**Search among films with (110) faces for a specified ionisation energy**

The aim of this search is to identify, among 10 films with (110) faces, one whose ionisation energy equals 4.4 eV to within 0.1 eV. Each candidate was calculated individually with SIESTA 5.4.2 at the PW91 level. Structural relaxation had been carried out with PBE before the present calculations.

The table below gives the band gap of each candidate, taken from earlier calculations.

```
candidate	crystal structure	film	band gap (eV)
Ga3AsP2(110)	–	12 Å, As at the surface	1.122
CsKTe3(110)	Cmc2_1	6.9 Å	1.095
GaSb(110)	zinc blende	13.2 Å	0.471
Rb2KCrF6(110)	Fm-3m	12.7 Å	2.021
GaP(110)	–	12 Å, P at the surface	1.204
Ge(110)	Ia-3	5.0 Å, H-capped	1.388
Lu2Si2O7(110)	C2/m	15.9 Å	4.192
InBi(110)	zinc blende	9.7 Å	0.235
SiGe(110)	zinc blende	9.9 Å, H-capped	1.193
NbBO4(110)	I4_1/amd	8.9 Å	2.539
```

The choice of the next candidate draws on earlier results for films with (110) faces, in which a larger band gap was mostly accompanied by a higher ionisation energy.

For Ga3AsP2(110), taken first, the result is 5.0 eV. Being above the target, this result points to a smaller band gap. GaSb(110), with 0.471 eV, was therefore calculated next and gives 4.4 eV. This crystal is therefore the one sought, and the search ends here.